Selecting from films with (11-20) faces by electron affinity

Among 13 films with (11-20) faces, one with an electron affinity of 4.111 eV, within 0.050 eV, is sought. Candidates are calculated one at a time with HSE03 in VASP. All structures used here had previously been relaxed with r2SCAN. Earlier calculations supply the band gap of the candidates, which the table below collects.

\begin{tabular}{lrrr}
\hline
candidate & crystal structure & film & band gap (eV) \\
\hline
Ge4SnTe4Se(11-20) & R3m & 4.2 Å & 1.16 \\
CdHgSeS(11-20) & R3m & 6.4 Å & 1.78 \\
Cd2PCl(11-20) & P3m1 & 4.3 Å & 2.49 \\
Al3GaInP5(11-20) & R3m & 7.8 Å & 1.89 \\
InSb(11-20) & wurtzite & 6.9 Å & 1.10 \\
Ga5Sb2As2P(11-20) & R3m & 4.1 Å & 1.83 \\
AlGaIn3P5(11-20) & R3m & 4.0 Å & 2.47 \\
GeC5(11-20) & P3m1 & 8.3 Å & 0.98 \\
AlGaPN(11-20) & P3m1 & 8.7 Å & 1.35 \\
MgZnO2(11-20) & R3m & 4.8 Å & 3.31 \\
Cd2HgTeS2(11-20) & P3m1 & 6.4 Å & 1.95 \\
SnPb4TeS4(11-20) & R3m & 4.2 Å & 1.75 \\
ZnHgTeSe(11-20) & P3m1 & 10.8 Å & 1.42 \\
\hline
\end{tabular}

Among films with (11-20) faces, a larger band gap has mostly come with a smaller electron affinity in earlier results, which guides the selection. The search starts with Ge4SnTe4Se(11-20), which gives 3.897 eV. This result is too low, so a crystal with a smaller band gap is taken next: GeC5(11-20), with a band gap of 0.98 eV. It gives 4.174 eV. A straight line through the last two results puts the target at a band gap of about 1.02 eV. Of the crystals left, InSb(11-20) comes nearest, at 1.10 eV, and gives 4.107 eV. With this value inside the tolerance, the search is complete after three runs.